### Tuning the Fermi velocity of CdSiAs2 (R3m) through the biaxial strain in the (0001) plane

At which biaxial strain in the (0001) plane does the Fermi velocity of CdSiAs2 (R3m) reach 3.71 ×10⁵ m/s, within 0.02 ×10⁵ m/s? Calculations with PBEsol in VASP 6.6.1 should answer this. Keep in mind that runs are restricted to -2.4, -1.2, 0, +1.2 and +2.4 %.

We start at 0 % and get 3.85 ×10⁵ m/s.

That is too high. One run alone does not tell which way to go, so the next is at -1.2 %. It gives 3.95 ×10⁵ m/s.

The last two runs, joined by a straight line, point to about +1.7 %. So the next run is at +1.2 %, the nearest setting available, and it gives 3.78 ×10⁵ m/s.

A linear estimate from the last two points puts the target near +2.2 %. We run the closest available setting, +2.4 %, and get 3.72 ×10⁵ m/s.

Close enough to the target of 3.71 ×10⁵ m/s. The search ends after four runs.